### Searching among crystals of space group Pnma for a particular density of states near the Fermi level

My aim was a crystal with a density of states near the Fermi level of 0.525 states/eV per atom, within 0.010 states/eV per atom, chosen from 10 crystals of space group Pnma. I calculated each candidate's density of states near the Fermi level in turn with PBE in GPAW.

I started from earlier calculations, which provide the mean nearest-neighbour distance of every candidate, as listed below.

| candidate | mean nearest-neighbour distance (Å) |
|---|---|
| PdSi | 2.4620 |
| MnP | 2.2667 |
| CrAs | 2.4760 |
| FeS | 2.2336 |
| MoAs | 2.5477 |
| GaAu | 2.6491 |
| ZrSi | 2.6093 |
| HfSi | 2.5943 |
| RhGe | 2.4936 |
| TiSi | 2.4886 |

Earlier results offer a useful hint for crystals of space group Pnma. Those with a larger mean nearest-neighbour distance mostly have a lower density of states near the Fermi level, so I chose with that in mind. The search opens with PdSi, whose density of states near the Fermi level turns out to be 0.288 states/eV per atom. That is too low, so next comes a crystal with a smaller mean nearest-neighbour distance: MnP, with 2.2667 Å. It gives 0.523 states/eV per atom. That meets the target of 0.525 states/eV per atom, so this crystal is the one.